**Finding a crystal with a wanted density of states near the Fermi level among crystals that contain scandium**

I searched 10 crystals that contain scandium for a density of states near the Fermi level of 1.960 states/eV per atom, allowing 0.060 states/eV per atom. The calculations were made with PBE in VASP, one candidate after another.

As a starting point, here are the volumes per atom of the candidates from earlier calculations.

```
candidate,volume per atom (Å³)
ScTiN2 (Pmmn),10.46
MgSc2V2Cd (Cmmm),19.48
LiY6Sc (P-6m2),30.17
ScN (rock salt),11.53
ScSbSe3 (Immm),25.57
ScIn3Pt2 (R3m),22.49
ScPd5 (F-43m),16.73
ScIr3 (Cu3Au type),15.35
Sc3NiBC3 (Cm),11.67
Ba6NaSc (P-6m2),53.05
```

Earlier results for crystals that contain scandium show that those with a larger volume per atom mostly have a higher density of states near the Fermi level. I used this to guide the choice of candidates.

I began with ScSbSe3, whose density of states near the Fermi level came out as 0.514 states/eV per atom. Since this falls short of the target, I turned to a crystal with a larger volume per atom, namely Ba6NaSc (53.05 Å³), and obtained 1.970 states/eV per atom. The search can stop here, as this crystal matches the target value, 1.960 states/eV per atom.